Target: a longitudinal speed of sound of 8.526 km/s within 0.100 km/s, among 11 crystals that contain aluminium. Each candidate is calculated in turn with r2SCAN in the unnamed plane-wave code. The mean nearest-neighbour distance of the candidates, from earlier calculations:

```
candidate,mean nearest-neighbour distance (Å)
KNaAl2Te4 (I422),2.852
Zn2AlCu5 (I4/mmm),2.555
NbAlC2 (P-6m2),2.181
Al2Ru (Pnma),2.560
AlP (rock salt),2.523
Al4As3P (Pm),2.417
Al2CuIr (P4/mmm),2.569
Al3Cu (P4/mmm),2.640
AlCuAgIr (P3m1),2.569
Al3Ga2InAs6 (P31m),2.469
Al4GeSb2Se (I-42m),2.527
```

For crystals that contain aluminium, earlier results link a larger mean nearest-neighbour distance mostly to a lower longitudinal speed of sound. The choice of candidates follows this.

1. Al3Cu first. Its longitudinal speed of sound comes out as 6.747 km/s.
2. Below the target, so a smaller mean nearest-neighbour distance is tried next. Al3Ga2InAs6, at 2.469 Å, gives 5.263 km/s.
3. Contrary to the rule of thumb, Al3Ga2InAs6 moved the result away from the target. Something besides mean nearest-neighbour distance matters here. The search goes on. Since the target is undershot, the next candidate is NbAlC2, whose mean nearest-neighbour distance is smaller at 2.181 Å, and it returns 8.534 km/s.

Close enough to 8.526 km/s, so this is the crystal sought.